This page tracks a search for the biaxial strain in the (001) plane that brings the strain normal to the plane of NiRuGe2 (P2_1/m) to -2.72 % within 0.30 %, with each run done in VASP at the LDA level. Only the settings -2.4, -1.2, +1.2 and +2.4 % are available for runs, so the search is limited to these.

A first run at -1.2 % comes out at 1.35 %.

Our current value is too high. Physics points the way here: a crystal that is stretched in a plane usually gets thinner across it. Following that, we moved to +1.2 % and obtained -1.34 %.

From a straight line through the previous two points, the target should lie at roughly +2.4 %. Running at the nearest setting, +2.4 %, gives -2.62 %.

That is close enough to the target of -2.72 %, and no further runs are needed.

For reference, all of these runs are collected here in the order in which they were made.

| strain (%) | normal strain (%) |
|---|---|
| -1.2 | 1.35 |
| 1.2 | -1.34 |
| 2.4 | -2.62 |